Calculations with HSE06 in the unnamed code are used to find which of 12 crystals that contain indium has a minimum direct gap of 2.222 eV, within 0.200 eV. They are made for one candidate at a time. Before these calculations were made, the structures were relaxed with PBEsol, a different method. The following table lists the known mean atomic mass of every candidate.

```
candidate	mean atomic mass (u)
Sc2GaIn2N5 (R3m)	45.9
In2CS (P3m1)	68.4
YInO3 (R32)	50.3
In6PN5 (P31m)	65.8
AlGa2In2N5 (I-4m2)	46.6
Al5In3N8 (Pm)	37.0
MgAlInO4 (R3m)	32.9
InTlTe2 (I4/mcm)	143.6
In2O3 (Pnma)	55.5
Al2GaInO6 (Cm)	33.5
ScGa2In3N6 (Cm)	51.1
Sr3TaIn3Si2O14 (P321)	46.5
```

Within crystals that contain indium, earlier results show a higher mean atomic mass mostly paired with a smaller minimum direct gap, and this is what guides the choice here.

Starting with ScGa2In3N6, we find a minimum direct gap of 1.927 eV. Too low. Following the rule of thumb, we choose Sr3TaIn3Si2O14, whose mean atomic mass of 46.5 u is lower, and find 4.742 eV. To bring the value down, we move to a higher mean atomic mass and take YInO3, at 50.3 u. The calculation gives 4.393 eV. The search therefore finishes without finding the crystal it was meant to find. From the values obtained and the rule behind the choice of candidates, one expects that crystal to have a mean atomic mass in the range from 50.3 u to 51.1 u. The candidates still untried all lie outside this range. The closest value seen so far is 1.927 eV, obtained for ScGa2In3N6.